Task: find the biaxial strain in the (0001) plane at which Sc4Al3N7 (R-3m) has a strain normal to the plane of -0.721 %, within 0.070 %. The runs use r2SCAN in VASP. Runs are possible only at -2, -1, +1 and +2 %.

First run: -2 %. Result: 0.685 %. At this point the value is too high. The next setting follows from a known fact: a crystal that is stretched in a plane usually gets thinner across it. So we take +1 %. This gives -0.339 %. Draw a straight line through the last two results. It meets the target near +2.1 %. So the next run is at +2 %, which gives -0.677 %. That is close enough. The search took three runs.